The aim of this series is to determine at which biaxial strain in the (0001) plane the density of ZnHgTeS (P3m1) reaches 6.49 g/cm³, within 0.01 g/cm³. Calculations with r2SCAN in VASP 6.6.1 are used to answer this. It should be noted that results can be obtained only at -0.75, 0, +0.75 and +1.5 %.

The initial run was made at 0 % and produced 6.47 g/cm³. The value obtained so far is too low. Since stretching a crystal usually lowers its density, the next run was made at −0.75 %, which gives 6.54 g/cm³. No setting was found. The settings −0.75 % and 0 % are neighbours, and their results enclose the target of 6.49 g/cm³, but each lies outside the tolerance. The result of 0 %, 6.47 g/cm³, is the closer one. By linear interpolation, the target corresponds to approximately −0.21 %.